The band gap of crystals that contain gallium and the search for a given value

Which of 12 crystals that contain gallium has a band gap of 0.57 eV, within 0.06 eV? To find out, I calculated the band gap of the candidates one at a time with PBE in CP2K. All structures had first been relaxed with r2SCAN, and the calculations were made on those.

The table below lists the mean atomic mass of each candidate, which was known beforehand:

<table>
<tr><th>candidate</th><th>structure</th><th>mean atomic mass (u)</th></tr>
<tr><td>Sc8Al2GaInN12</td><td>P-1</td><td>32</td></tr>
<tr><td>YGaBN3</td><td>P3m1</td><td>35</td></tr>
<tr><td>Ga2InBN4</td><td>P3m1</td><td>40</td></tr>
<tr><td>Y2Ga8Cu</td><td>P4/mmm</td><td>73</td></tr>
<tr><td>GaInAg2Se4</td><td>P222_1</td><td>90</td></tr>
<tr><td>GaInBN3</td><td>P3m1</td><td>40</td></tr>
<tr><td>GaInO3</td><td>P6_3/mmc</td><td>47</td></tr>
<tr><td>GaCuTe2</td><td>R-3m</td><td>97</td></tr>
<tr><td>GaInAg2Se4</td><td>I-4</td><td>90</td></tr>
<tr><td>Ga2CuIr</td><td>P4/mmm</td><td>99</td></tr>
<tr><td>GaInTe2</td><td>R-3m</td><td>110</td></tr>
<tr><td>AlGa3In2P6</td><td>Cm</td><td>54</td></tr>
</table>

For crystals that contain gallium, earlier results indicate that the band gap is mostly smaller where the mean atomic mass is higher. The choice of candidates followed this.

1. I began with Sc8Al2GaInN12, whose band gap came out as 0.76 eV.
2. As the value was too high, I moved to GaInBN3, whose mean atomic mass of 40 u is higher. It gave 1.00 eV.
3. The result for GaInBN3 moved away from the target, against the rule of thumb, so the mean atomic mass is evidently not all that counts. I continued the search nonetheless. To bring the value down, the next crystal needed a higher mean atomic mass. I took AlGa3In2P6, with 54 u, and the result was 0.60 eV.

This is the crystal sought. The search took three runs in total.